The goal is a volume per atom of 9.1 Å³, within 0.8 Å³, and the candidates are 13 crystals of three elements. Calculations with r2SCAN+rVV10+SOC in the unnamed code are done for one candidate at a time. The table below lists the mean atomic mass of each candidate, which is already known.

```
candidate  structure  mean atomic mass (u)
Al3Co2Ru      P4/mmm                 49.98
TaWN2           P3m1                 98.20
HfTi2Te3       P-62c                109.50
ReTeS            R3m                115.29
InAg2Au       P4/mmm                131.88
TaNbC2           P-6                 74.47
HgPb3Se4       P-43m                142.26
Mo6BC3          Amm2                 62.25
InAg2Sn       P4/mmm                112.32
NbAl5Pt2      I4/mmm                 77.25
V6BC3           Amm2                 35.25
Cd2TeSe          R3m                107.85
Ni5AuSn6         R-3                100.22
```

In earlier results for crystals of three elements, the mean atomic mass and the volume per atom mostly rise together, so that a higher mean atomic mass tends to mean a larger volume per atom. The candidates are picked with this in mind.

Starting with InAg2Sn, the calculated volume per atom is 20.6 Å³. Since the value is too high, the next choice is Mo6BC3, with a lower mean atomic mass of 62.25 u. The result is 11.0 Å³. A straight line through the last two results puts the target at a mean atomic mass of about 52.34 u. Of the candidates left, Al3Co2Ru comes nearest, at 49.98 u, and it gives 11.9 Å³. Against expectation, Al3Co2Ru lies further from the target. The mean atomic mass alone does not decide the outcome, so the search goes on. Since the value is too high, the next choice is V6BC3, with a lower mean atomic mass of 35.25 u. The result is 9.2 Å³. That value is close enough to 9.1 Å³, so this crystal is the one sought, found after four runs.